Which of the crystals of space group R3 has the wanted formation energy

Among 11 crystals of space group R3, one with a formation energy of -2.41 eV/atom is sought, within 0.08 eV/atom. The formation energy comes from PBEsol runs in VASP 6.6.1, one candidate after the other.

The table lists the known mean atomic mass for each candidate.

\begin{tabular}{lr}
\hline
candidate & mean atomic mass (u) \\
\hline
Ti3GaO6 & 30.9 \\
ScAlGaBiO6 & 44.7 \\
LuYAl2O6 & 41.4 \\
Pt3TeO6 & 80.9 \\
Na2Li2TaNb3O12 & 35.6 \\
GaFeSb2O6 & 46.5 \\
AlFe2BiO6 & 44.4 \\
LiBiO3 & 52.8 \\
YScGa2O6 & 36.9 \\
CrAl3O6 & 22.9 \\
Al4NiPt3 & 94.0 \\
\hline
\end{tabular}

Earlier results for crystals of space group R3 suggest that a higher mean atomic mass usually comes with a higher formation energy. The search uses this.

The first candidate is GaFeSb2O6, with a formation energy of -1.42 eV/atom. That is too high, so the next candidate has a lower mean atomic mass: CrAl3O6, at 22.9 u. It gives -2.84 eV/atom. The last two results, joined by a straight line, reach the target at a mean atomic mass of about 30.0 u. Of those left, Ti3GaO6 (30.9 u) is closest. It gives -2.69 eV/atom. A linear estimate from the last two results gives a mean atomic mass of about 45.8 u. The closest remaining candidate is ScAlGaBiO6, with 44.7 u. It gives -2.44 eV/atom. This crystal meets the target of -2.41 eV/atom, and the search ends after four runs.